At which strain along [110] under uniaxial stress does the volume per atom of AlCo (CsCl type) come to 11.038 Å³, to within 0.008 Å³? Calculations with EAM in LAMMPS 22 Jul 2025 are used to find out. Runs are limited to 0, +0.75, +1.5 and +2.25 %.

The first run, at 0 %, gives 10.938 Å³.

The last value is too low. Because stretching a crystal usually gives it more volume, the search moves to +1.5 %. The result there is 11.038 Å³.

This meets the target of 11.038 Å³ within the tolerance, and the search stops here.